The in-plane stress of SrLaCuO4 (I4mm) should reach 1.566 GPa within 0.500 GPa. The biaxial strain in the (001) plane is varied to find the point. Method: PET-MAD-S 1.6, program: UPET 0.3.1. Calculations can be done for -3, -1.5, +1.5 and +3 % and for no other settings.

Starting point: -3 %. Result: -5.664 GPa.
The value so far is too low. It is known that more stretching needs more tensile stress. So the next setting is +1.5 %. It gives 1.914 GPa.
This is within the tolerance. The search ends here.